Calculations with PBEsol in Quantum ESPRESSO determine at which biaxial strain in the (111) plane the maximum zone-centre phonon frequency without LO shift of LiH (rock salt) reaches 659 cm⁻¹, to within 3 cm⁻¹. No setting other than -3, -2, -1 and 0 % can be run.

A first calculation at 0 % returns 622 cm⁻¹. Starting from an end of the range gave a value that was too low. All remaining settings lie on one side, and −1 % is next. The result is 640 cm⁻¹.

A straight line through the two latest results meets the target near −2.1 %, so the next run uses −2 % and gives 660 cm⁻¹. The value falls within the tolerance, and no further runs are needed.